The question here is at which pressure the volume per atom of NaNbO3 (cubic perovskite) reaches 11.8 Å³, within 0.1 Å³. We answer it with r2SCAN calculations in the unnamed code. Only the following settings are available for runs: -2, 0, 9 and 18 GPa.

Our first setting is 0 GPa, which gives 12.3 Å³. The current result is too high. It is known that pressure lowers the volume per atom, so the search continues with 18 GPa. This gives 11.4 Å³. Going by a straight line through the two latest results, the target should be at roughly 10.0 GPa. So we take 9 GPa, the nearest available, and obtain 11.8 Å³. The result falls within the tolerance, which completes the search.